# Picking a candidate from aluminium-doped crystals with a given substitution energy

We have 11 aluminium-doped crystals and want the one whose substitution energy is 0.68 eV, give or take 0.05 eV. Each candidate is calculated separately with PET-OMAD-S in UPET. Earlier calculations give the following changes in volume per atom for the candidates:

```
candidate   crystal structure                      defect  change in volume (%)
Li4Ag2PbBi                R3m  Al-doped, cell of 32 atoms                   1.0
Pb2SeS                   R-3m  Al-doped, cell of 28 atoms                  -2.4
Mg3Zn5O8                 P3m1  Al-doped, cell of 48 atoms                  -0.2
InP                  wurtzite  Al-doped, cell of 48 atoms                  -0.9
Ge                   P6_3/mmc  Al-doped, cell of 32 atoms                   0.3
HfSiC2                    R3m  Al-doped, cell of 48 atoms                   0.5
GaInAu           half-Heusler  Al-doped, cell of 24 atoms                  -1.8
HgS                    P6_3mc  Al-doped, cell of 36 atoms                  -1.1
NiPdSiGe                   Pm  Al-doped, cell of 32 atoms                  -0.3
Si3Ge4Sn                  R3m  Al-doped, cell of 32 atoms                  -1.4
NiCuAgSn                F-43m  Al-doped, cell of 32 atoms                  -1.3
```

Looking at earlier results for aluminium-doped crystals, the ones with a larger change in volume per atom mostly show a higher substitution energy, so the change in volume per atom serves as a guide in the choice.

First up is Al-doped Li4Ag2PbBi, with a substitution energy of 1.02 eV.

To bring the value down, the next candidate needs a smaller change in volume per atom. That is Al-doped HfSiC2, with 0.5 %, which gives 0.67 eV.

So this crystal is the one, found after two runs.